The aim is to find the biaxial strain in the (001) plane at which the mean nearest-neighbour distance of CeO2 (fluorite) reaches 2.3162 Å, to within 0.0010 Å. This is determined from calculations with PBEsol in GPAW. Runs can be carried out at -2.4, -1.6, -0.8 and 0 %, and nowhere in between.

The first run, at 0 %, gives 2.3403 Å.

At this stage the result is too high. It is known that stretching a crystal usually moves its atoms apart, so the search moved to -0.8 %, which gave 2.3318 Å.

On a linear estimate from the two latest runs, the target lies near -2.27 %. The nearest setting is -2.4 %, giving 2.3155 Å.

The run at -2.4 % gives 2.3155 Å, which meets the target of 2.3162 Å. This took three runs in all.